The task is to pick, from 8 crystals of space group R3, a crystal whose minimum direct gap is 4.40 eV, give or take 0.07 eV. Each candidate is calculated in turn with B3LYP, using VASP 6.6.1. The atomic positions and cell shapes come from an earlier relaxation with PBE.

To guide the search, we can use the mean atomic mass, which is known for all candidates. Here it is:

```
candidate  mean atomic mass (u)
MgSi2GeO6                 24.91
Zn2GeSnO6                 41.81
Cd2GeSnO6                 51.22
MgGeSn2O6                 43.03
MgTi2GeO6                 28.87
ScAl2BiO6                 40.39
Ca2ZrHfS6                 54.22
Mg2GeSnO6                 33.59
```

When we choose among the candidates, a pattern from earlier results helps. In crystals of space group R3, those with a higher mean atomic mass mostly have a smaller minimum direct gap.

First we take MgGeSn2O6, for which the minimum direct gap is 3.63 eV. Since the value is too low, a crystal with a lower mean atomic mass is chosen next. This is Mg2GeSnO6, with 33.59 u, and it gives 4.39 eV. We can stop here: this crystal meets the target of 4.40 eV.